For Si3SnC4 (P3m1), the density is to be brought to 4.226 g/cm³, within 0.010 g/cm³, by choosing the biaxial strain in the (0001) plane. Calculations with PBE in ABINIT at different settings settle the question. Here the available settings are 0, +1, +2 and +3 %, and results exist for no others.

The search opens with a run at +3 %, which gives 4.155 g/cm³. The result up to now is too low. It is known that stretching a crystal usually lowers its density, so the setting should be changed in that sense, and we therefore try +1 %, obtaining 4.301 g/cm³. A straight line through the last two runs reaches the target at about +2.0 %. The nearest available setting is +2 %, which gives 4.227 g/cm³. That is close enough to the target, and the search is complete after three runs.